The search covers 11 crystals that contain lithium. The target is a transverse speed of sound of 4.4 km/s with a tolerance of 0.1 km/s, and each candidate is calculated singly with MACE-MPA-0 in MACE. Previous calculations have determined the volume per atom of all candidates. The table gives these results.

```
candidate     structure  volume per atom (Å³)
LiAgB2Se4           I-4                 18.84
CaLi2Si           Pm-3m                 20.22
Na7LiB4O10           P1                 11.68
Li4ZrTiO6            C2                  9.70
Li2VBiO6             R3                 11.34
SrLi2MgAsPO8         P3                 11.60
Li2LaIn         Heusler                 22.16
NaLiAl2Se4       C222_1                 25.99
Li16TaNbP8O          R3                 15.97
Li6BiSb          P4/mmm                 18.29
Ca2LiReO6         Fm-3m                 11.65
```

Earlier work on crystals that contain lithium links the volume per atom to the transverse speed of sound inversely. Where the volume per atom is larger, the transverse speed of sound mostly falls. This guides the selection.

Li16TaNbP8O is calculated first. The result is 3.5 km/s. The target lies above this value. The next crystal should have a smaller volume per atom, and Li4ZrTiO6, at 9.70 Å³, is chosen. Its result is 4.4 km/s. This crystal meets the target of 4.4 km/s within the tolerance. Two runs were needed in total.